For Ga5AsP2N2 (R3m), the mean nearest-neighbour distance is to be brought to 2.156 Å within 0.001 Å by choosing the strain along [0001] under uniaxial stress. Runs use PBE in VASP 6.6.1. Runs are possible only at -2, -1, 0, +1 and +2 %.

A first run is made at 0 %. It gives 2.152 Å. +1 % is tried next because the value so far is too low and stretching a crystal usually moves its atoms apart. The result is 2.156 Å. The run at +1 % gives 2.156 Å, which meets the target of 2.156 Å.